The task is to find the pressure at which Sc2SeO2 (I4/mmm) has a minimum direct gap of 1.99 eV, to within 0.01 eV. Calculations with PBE, performed in SIESTA, provide the answer. The setup permits calculations at 0, 5, 10 and 15 GPa, and no other values can be chosen.

At 5 GPa, the calculation yields 2.05 eV. This is too high. Since a single run does not show in which direction to proceed, a second run is made at 10 GPa. It gives 2.08 eV.

Since the previous step led away from the target, the next calculation is made at 0 GPa, with the result 1.99 eV. This agrees with the target of 1.99 eV within the tolerance, which concludes the search after three runs.